## Films with (110) faces selected by their density of states near the Fermi level

One by one, 15 films with (110) faces are calculated with r2SCAN in the unnamed code, with the goal of finding a density of states near the Fermi level of 0.340 states/eV per atom within 0.040 states/eV per atom.

As a starting point, the following table gives the mean nearest-neighbour distance of each candidate, taken from earlier calculations.

```
candidate	crystal structure	film	mean nearest-neighbour distance (Å)
LaAs(110)	rock salt	6.6 Å	3.04
Nb8In(110)	I4/mmm	20.8 Å	2.81
TiCo2Hg(110)	Heusler	8.6 Å	2.42
MoAs2(110)	C2/m	9.1 Å	2.53
V2In(110)	I4/mmm	8.9 Å	2.49
Sc2CN(110)	P4/mmm	6.9 Å	2.24
Sc5NiAg4(110)	P4/mmm	9.3 Å	2.76
Ta8Co(110)	I4/mmm	6.8 Å	2.72
Al2NiCu(110)	P4/mmm	6.1 Å	2.47
ZrTiSi2Ge2(110)	F222	4.4 Å	2.55
Ti(110)	fcc	12.9 Å	2.81
TaNb4Mo5(110)	P4/mmm	4.5 Å	2.64
Hf3CN2(110)	I4/mmm	11.4 Å	2.21
AlNiCu2(110)	F-43m	8.1 Å	2.43
VO2(110)	–	13 Å, O at the surface	1.82
```

Earlier results for films with (110) faces show that those with a larger mean nearest-neighbour distance mostly have a higher density of states near the Fermi level. This trend guides the choice among the candidates.

A first calculation on Ta8Co(110) yields 1.117 states/eV per atom.

Being above the target, this result leads us to Hf3CN2(110), which has a smaller mean nearest-neighbour distance of 2.21 Å. The calculation returns 0.231 states/eV per atom.

Drawing a straight line through the two most recent results, the target corresponds to a mean nearest-neighbour distance of roughly 2.27 Å. Of the candidates left, Sc2CN(110) (2.24 Å) is nearest, and its result is 0.501 states/eV per atom.

Taken together, the results so far and the rule that guided the search place the wanted crystal at a mean nearest-neighbour distance between 2.21 Å and 2.24 Å. None of the untried candidates falls in that range, so the search ends here without a match. The closest result came from Hf3CN2(110), with 0.231 states/eV per atom.